Finding the biaxial strain in the (0001) plane that sets the in-plane stress of YFe3 (R-3m)

For YFe3 (R-3m), we search for the biaxial strain in the (0001) plane that gives an in-plane stress of −3.2 GPa within 0.3 GPa. The runs use PET-OMat-S in UPET. Calculations are available only at -2, -1, +1 and +2 %.

The search begins at +2 %, with a result of 3.2 GPa. Because more stretching needs more tensile stress, a result that is too high points to +1 %. That setting gives 1.6 GPa.

A straight line through the last two runs reaches the target at about −2.0 %. The nearest available setting is −2 %. It gives −3.2 GPa. The target is reached within the tolerance. In total, three runs were made.

A full list of the runs, in order, is given below.

| strain (%) | in-plane stress (GPa) |
|---|---|
| 2 | 3.2 |
| 1 | 1.6 |
| −2 | −3.2 |